This memo describes a search among 12 crystals that contain sulfur for a crystal whose minimum direct gap is 6.090 eV, within 0.200 eV. Each candidate is calculated in turn with TASK in VASP 6.6.1. Structural relaxation was done in advance with HSE06, and these calculations start from the relaxed structures.

The known mean atomic mass of all candidates is listed below.

| candidate | mean atomic mass (u) |
|---|---|
| Ca6SeS5 (P-62m) | 40 |
| Cu2HgGeS4 (I-42m) | 66 |
| MgS (wurtzite) | 28 |
| Mg4Te3S (Cm) | 64 |
| ZnS (P6_3mc) | 49 |
| Zn6SeS5 (P-62m) | 53 |
| GaCuS2 (R-3m) | 49 |
| In2Cu2TeS3 (C2) | 73 |
| HfS2 (Pca2_1) | 81 |
| GaInCu2S4 (I-4) | 55 |
| Mg6SeS5 (P-62m) | 32 |
| CaAg2S2 (P-3m1) | 64 |

Among crystals that contain sulfur, a higher mean atomic mass has mostly gone together with a smaller minimum direct gap in earlier results, and the search uses this to choose the next candidate.

First, GaCuS2 is calculated, giving 1.988 eV. Since the value is too low, the next choice is MgS, with a lower mean atomic mass of 28 u. The result is 5.985 eV. This is the crystal the search was looking for.